Question: at which biaxial strain in the (0001) plane does the density of Zn5CdO6 (P3m1) reach 5.742 g/cm³, within 0.007 g/cm³? The answer is obtained from PET-OMat-S calculations in UPET. Calculations are available only at -1.5, -1, -0.5 and 0 %.

Run 1: 0 %, result 5.653 g/cm³. It is known that stretching a crystal usually lowers its density. As the value so far is too low, the search continued with -1 %. The result was 5.720 g/cm³. A straight line through the last two results puts the target near -1.33 %. At -1.5 %, the nearest setting available, the value is 5.754 g/cm³. The target 5.742 g/cm³ lies between the results for -1.5 % and -1 %, which are adjacent settings. Neither is within the tolerance. Of the two, -1.5 % is closer (5.754 g/cm³). A straight line between them gives about -1.32 % for the target.